### Pressure as a route to a target density in CaCN2 (R-3m)

For CaCN2 (R-3m), we seek the pressure at which the density comes to 2.603 g/cm³ within 0.030 g/cm³, using PBEsol calculations in Quantum ESPRESSO 7.5. Calculations are available only at 0, 5, 10 and 20 GPa, so the answer must be chosen from these settings.

At 20 GPa, the starting point, the result is 2.836 g/cm³.

It is known that pressure raises the density. The present value is too high, so the search moves to 10 GPa and obtains 2.617 g/cm³.

With 2.617 g/cm³ at 10 GPa, the target of 2.603 g/cm³ is met after two runs.